### A screen of crystals of space group R3m for a chosen formation energy

The question was which of 15 crystals of space group R3m had a formation energy of -2.0653 eV/atom, within 0.1000 eV/atom. We calculated the formation energy one candidate at a time, with SevenNet-0 in SevenNet 0.13.0.

We started from earlier results. The table gives the volume per atom for each candidate.

| candidate | volume per atom (Å³) |
|---|---|
| FeAuSe2 | 23.5 |
| Sc2Al2SnC2 | 17.4 |
| GaInGeO4 | 13.7 |
| Nb2MnCoSb2 | 17.9 |
| ZnAlInO4 | 11.7 |
| Ga4Sb3As | 28.4 |
| TiTaC | 13.5 |
| LuAlO3 | 11.4 |
| MgZnCd3Te5 | 34.6 |
| Rb2Ba3Sr3 | 63.5 |
| HfTaC | 15.1 |
| Ca3SbPO8 | 13.6 |
| AlAuAsBr | 26.2 |
| Si7SnC8 | 11.2 |
| BiAs | 29.2 |

The choice followed earlier results for crystals of space group R3m. In these, the formation energy was mostly higher where the volume per atom was larger. LuAlO3 was calculated first. The formation energy was -3.3338 eV/atom. Too low. The next candidate needed a larger volume per atom. Ga4Sb3As had 28.4 Å³ and gave -0.1748 eV/atom. The linear estimate gave a volume per atom of about 18.2 Å³. Nb2MnCoSb2, at 17.9 Å³, was the nearest candidate left. Its result was -0.1175 eV/atom. Nb2MnCoSb2 moved the result away from the target, contrary to the rule. Other things besides volume per atom mattered. The search went on. Since the target has been exceeded, ZnAlInO4 is chosen for its smaller volume per atom of 11.7 Å³, and it gives -2.0682 eV/atom. This was the crystal we were looking for. The search stopped.